Target: an in-plane stress of 1.30 GPa (tolerance 0.30 GPa) for CeTe (rock salt), adjusted through the biaxial strain in the (001) plane. Method: PBEsol, VASP. Calculations are available only at -1.5, -0.75, +0.75 and +1.5 %.

The first run, at −1.5 %, gives −2.90 GPa. The value obtained so far is too low, and more stretching needs more tensile stress. The search therefore moved to −0.75 %, where the result is −1.38 GPa. The last two results, connected by a straight line, meet the target at about +0.57 %. At +0.75 %, the closest available setting, the result is 1.21 GPa. This is within the tolerance, and the search ends after three runs.

The complete set of runs, in the order performed, is given in the following table.

| strain (%) | in-plane stress (GPa) |
|---|---|
| −1.5 | −2.90 |
| −0.75 | −1.38 |
| 0.75 | 1.21 |